Finding the thickness of a hydrogen-capped film with (001) faces that gives Si (diamond) a chosen ionisation energy

Using LDA in SIESTA 5.4.2, we look for the thickness of a hydrogen-capped film with (001) faces at which Si (diamond) reaches an ionisation energy of 5.67 eV, allowing a deviation of 0.03 eV. It is worth keeping in mind that the runs are limited to a fixed set of settings, namely 4.1, 6.8, 9.6 and 12.3 Å.

The search begins at 12.3 Å, where the value is 5.08 eV. Since the first run, made at the end of the range, gave a value that was too low, every setting that could raise it lies on the same side. We take 6.8 Å next and find 5.36 eV.

That step was not large enough, although the direction was correct. At 4.1 Å, further along, the result is 5.67 eV. At 4.1 Å the result is 5.67 eV, which meets the target of 5.67 eV after three runs.